**A worked search through films with (10-10) faces for a given ionisation energy**

The task is to find which of 10 films with (10-10) faces has an ionisation energy of 4.523 eV, within 0.090 eV. For this, the ionisation energy of one candidate after another is calculated with PBEsol, using Quantum ESPRESSO.

From earlier calculations, the band gap is already available for every candidate. These values are shown below.

| candidate | crystal structure | film | band gap (eV) |
|---|---|---|---|
| ZnSe(10-10) | wurtzite | 6.9 Å | 1.842 |
| ZnS(10-10) | wurtzite | 6.6 Å | 2.368 |
| GaInCu2O4(10-10) | P-3m1 | 8.2 Å | 0.370 |
| MgZn3Cd2S6(10-10) | P31m | 17.6 Å | 2.061 |
| Na3Bi(10-10) | P6_3/mmc | 4.7 Å | 0.218 |
| CdPbSe2(10-10) | P6_3mc | 7.3 Å | 1.329 |
| Li2HCl(10-10) | R-3m | 5.8 Å | 3.805 |
| BaP2C(10-10) | R-3m | 6.0 Å | 0.174 |
| AlSb(10-10) | wurtzite | 7.5 Å | 1.028 |
| CdPb2SeS2(10-10) | P-3m1 | 3.6 Å | 0.436 |

In earlier results for films with (10-10) faces, crystals with a larger band gap mostly showed a higher ionisation energy. Candidates are therefore picked with this trend in mind. To begin with, the ionisation energy of AlSb(10-10) is calculated. It is 4.936 eV. The value is too high. The next candidate is therefore CdPb2SeS2(10-10), whose band gap of 0.436 eV is smaller, and 4.476 eV is found for it. The crystal that was sought has thus been found.